Goal: among 13 crystals that contain indium, find one whose minimum direct gap is 3.0 eV within 0.1 eV. Method: vdW-DF-cx calculations in SIESTA, one candidate after another.

From earlier calculations, the formation energy of every candidate is already known:

| candidate | formation energy (eV/atom) |
|---|---|
| Sc2GaInS6 (R3) | -1.4790 |
| Sc2GaInSe6 (R3) | -1.1126 |
| In2H2C (I-4m2) | 0.7422 |
| ScInN2 (R-3m) | -1.2177 |
| YScIn2N4 (R3m) | -1.1319 |
| ScAlIn2N4 (Cmmm) | -0.8530 |
| InB3N4 (P-43m) | -0.5602 |
| Sc2GaInO6 (R3) | -2.8818 |
| AlInO3 (R-3c) | -2.5216 |
| MgIn2GeN4 (I-4) | -0.4722 |
| GaInCu2O4 (P-3m1) | -1.2617 |
| InTlSe2 (R3m) | -0.5643 |
| In4TeSeS2 (Cm) | -0.5062 |

Earlier results for crystals that contain indium show that those with a higher formation energy mostly have a smaller minimum direct gap. This rule guides the choice of the next candidate.

The first calculation is for ScAlIn2N4 and gives 0.9 eV. This is too low, so the next candidate should have a lower formation energy. We take Sc2GaInO6, whose formation energy is -2.8818 eV/atom. It gives 3.0 eV. This matches the target of 3.0 eV within the tolerance, so this crystal is the one we are looking for.